This search determines the biaxial strain in the (0001) plane that gives WMo3Se4S4 (P3m1) an effective hole mass of 0.84 mₑ within 0.02 mₑ. Each run is a PBE+D3(BJ) calculation in VASP 6.6.1. No runs can be made at settings other than -2, -1, 0 and +1 %.

The first run, at 0 %, gives 0.91 mₑ. This is above the target, and one run does not show which direction lowers it, so a second run is made at -2 %. It gives 1.15 mₑ. The last two runs define a straight line that meets the target at about +0.6 %. Running at the nearest available setting, +1 %, gives 0.83 mₑ. This is within the tolerance, and the search ends here.

The following table gives every run described above, in chronological order.

```
strain (%),hole mass (mₑ)
0,0.91
-2,1.15
1,0.83
```